## Dependence of the volume per atom of CuRhO2 (R-3m) on share of Rh replaced by In

A series of PBEsol calculations with VASP 6.6.1 was used to identify the share of Rh replaced by In at which the volume per atom of CuRhO2 (R-3m) comes to 13.694 Å³, within 0.100 Å³. Calculations are available only at the following settings: 0, 33.3, 66.7 and 100 %.

The first run, at 0 %, gives 11.534 Å³.
A value below the target at the limiting setting restricted the search to the settings on the opposite side. Accordingly, 33.3 % was chosen for the second run, and it gave 12.211 Å³.
The direction was correct but the step too small, and a further run at 66.7 % yields 12.957 Å³.
Drawing a straight line through the two most recent runs gives an estimate of about 100 %. The nearest setting available is 100 %, which yields 13.686 Å³.
This lies within the tolerance of the target value, and the search therefore stops here.